Goal: one of 13 films that contain sulfur with an electron affinity of 2.4 eV, within 0.1 eV. Candidates are calculated singly with MS2 in VASP. The crystal structures used here had been relaxed beforehand with PBEsol. From earlier calculations I already have the band gap for every candidate:

```
candidate,crystal structure,film,band gap (eV)
MgS(001),rock salt,7.8 Å,3.31
Si5S2O8(001),–,"9 Å, S at the surface",3.36
SiS2(110),I-42d,11.4 Å,2.78
Zr3S2O4(100),–,"8 Å, S at the surface",1.70
KCSN(010),–,"13 Å, S at the surface",4.61
K4SeC4S3N4(010),–,"13 Å, Se at the surface",4.48
Cd3Se2S(10-10),–,"11 Å, S at the surface",1.59
SnS(010),Pnma,6.0 Å,0.68
GePbSeS(010),Pmn2_1,11.5 Å,0.77
In2SeS(100),Pmn2_1,8.1 Å,1.18
Sn2SeS(11-20),R-3m,4.1 Å,1.39
K4TeC4S3N4(010),–,"13 Å, Te at the surface",4.04
KLiZnS2(100),I-4m2,5.9 Å,1.63
```

In earlier results for films that contain sulfur, the electron affinity mostly went down when the band gap went up. This guides the search.

For Sn2SeS(11-20), the first candidate, the electron affinity comes out as 3.6 eV. That is too high, so I take a crystal with a larger band gap next: SiS2(110), whose band gap is 2.78 eV. It gives 4.2 eV. The result for SiS2(110) moved away from the target, against the rule of thumb, so the band gap is not all that counts. I continue the search. To bring the value down, a crystal with a larger band gap is needed. KCSN(010), with a band gap of 4.61 eV, gives 1.5 eV. Drawing a straight line through the last two points, I expect the target near a band gap of 4.00 eV. I take K4TeC4S3N4(010), at 4.04 eV the nearest one left, and get 1.7 eV. Too low, so I move to a smaller band gap and pick MgS(001) (3.31 eV). The result is 2.4 eV. The result lies within the tolerance, so this crystal is the one sought.